## Finding the biaxial strain in the (0001) plane that gives AuPd (R-3m) a chosen Fermi velocity

The aim here is to find the biaxial strain in the (0001) plane at which the Fermi velocity of AuPd (R-3m) reaches 4.977 ×10⁵ m/s, to within 0.020 ×10⁵ m/s. This was done with calculations using PBE in Elk. The crystal structures had already been relaxed with PBEsol before these calculations were done. Only a fixed set of settings was available for the calculations, namely 0, +0.8, +1.6 and +2.4 %, so the answer has to be one of these.

A first run was made at 0 %, and the result is 5.249 ×10⁵ m/s. The first run used the setting at one end of the available range, and the value it gave was too high. This meant that only the settings on one side of it were left to try, so the next run used +1.6 %, which gave 4.980 ×10⁵ m/s. The result is within the tolerance of the target, so the search finished after two runs.